# Candidates for a given lattice parameter a from crystals of the CsCl type

Among 10 crystals of the CsCl type, which one has a lattice parameter a of 3.562 Å? The tolerance is 0.020 Å. Candidates are calculated one after another with PET-OMAD-S in UPET 0.3.1.

For every candidate, the mean atomic mass is known in advance. It is listed below.

\begin{tabular}{lr}
\hline
candidate & mean atomic mass (u) \\
\hline
LaAu & 167.9 \\
CaCd & 76.2 \\
LaCu & 101.2 \\
MgZr & 57.8 \\
SnPb & 163.0 \\
TiRu & 74.5 \\
ScCu & 54.3 \\
CaHg & 120.3 \\
YNb & 90.9 \\
YCu & 76.2 \\
\hline
\end{tabular}

Within crystals of the CsCl type, the mean atomic masses and lattice parameters a from earlier results mostly rise together. A higher mean atomic mass thus points to a larger lattice parameter a. This guides which candidate is tried next.

The search begins with YCu, which gives a lattice parameter a of 3.424 Å. The value is below the target. The next candidate needs a higher mean atomic mass. LaCu has 101.2 u and gives 3.577 Å. This matches the target of 3.562 Å within the tolerance. It is the crystal that was sought.